For YSc2N3 (Immm), the lattice parameter b is to be brought to 4.585 Å, within 0.003 Å, by choosing the pressure. Calculations with PET-OMAD-S in UPET at different settings settle the question. Calculations are available only at 0, 2, 4, 6 and 8 GPa, so the answer has to be chosen from among these settings.

A first calculation at 6 GPa yields 4.579 Å.

We know that pressure usually shortens the lattice parameters. With the value so far too low, this tells us to continue with 2 GPa, and that run yields 4.609 Å.

Because the target is enclosed by the runs at 2 GPa and 6 GPa, we try 4 GPa between them and find 4.594 Å.

The search therefore stops without success. The results for 4 GPa and 6 GPa, two neighbouring settings, enclose 4.585 Å, but neither is within the tolerance. We report 6 GPa as the closest, with 4.579 Å, and note that a straight line between the two results reaches the target at about 5.2 GPa.